The aim is to find, among 8 crystals that contain germanium, one whose minimum direct gap equals 0.545 eV within 0.030 eV. Candidates are calculated one at a time with vdW-DF-cx, using SIESTA 5.4.2. All structures used here were relaxed beforehand with rev-vdW-DF2. The mean atomic mass of each candidate is already known and is listed below.

| candidate | structure | mean atomic mass (u) |
|---|---|---|
| Ge2PBr | Pmn2_1 | 64.03 |
| GeS | Pnma | 52.34 |
| GeBi2Sb2Te7 | P-3m1 | 135.61 |
| GeBiSbTe4 | R3m | 130.54 |
| GeSnO2 | Pma2 | 55.83 |
| GeSnSe2 | Pma2 | 87.32 |
| GeSnS2 | Pma2 | 63.86 |
| GeSnSe2 | P2_1/m | 87.32 |

For crystals that contain germanium, earlier results indicate that the minimum direct gap is mostly smaller where the mean atomic mass is higher. This trend guides the search. GeSnO2 is calculated first and gives a minimum direct gap of 2.168 eV. Being above the target, the result calls for a higher mean atomic mass. The next candidate, GeBi2Sb2Te7 at 135.61 u, gives 0.272 eV. A straight line through the last two results puts the target at a mean atomic mass of about 124.12 u. Of the remaining candidates, GeBiSbTe4 comes nearest (130.54 u), and it gives 0.309 eV. Since the result falls short of the target, the next candidate has a lower mean atomic mass. This is GeSnSe2 (Pma2) (87.32 u), which gives 0.564 eV. With a result matching 0.545 eV, this crystal is the one sought, identified after four runs.